This search looks for the pressure that gives In2Co (Fddd) a lattice parameter a of 5.1424 Å, allowing 0.0050 Å. All runs are done in the unnamed code with r2SCAN+rVV10. For this search, runs are limited to 0, 2.5, 5, 7.5 and 10 GPa.

The first run, at 7.5 GPa, gives 5.0599 Å.

The current value is too low. Since pressure usually shortens the lattice parameters, the next run moves to 5 GPa, which gives 5.0849 Å.

A straight line through the two latest results gives about -0.7 GPa. The nearest setting that can be used is 0 GPa. It gives 5.1402 Å.

The value is within the tolerance. The search ends.